Finding the biaxial strain in the (001) plane at which Ag3As (Pmm2) reaches a set volume per atom

Sought is the biaxial strain in the (001) plane that brings the volume per atom of Ag3As (Pmm2) to 16.955 Å³, to within 0.020 Å³, as calculated with PBEsol in GPAW. Only the following settings are available: -2, -1, 0, +1 and +2 %.

Run one is made at 0 % and gives 17.139 Å³.

The value so far is too high. Since stretching a crystal usually gives it more volume, the next setting is −2 %, which gives 16.960 Å³. Here the result meets the target of 16.955 Å³ within the tolerance, and the search is finished.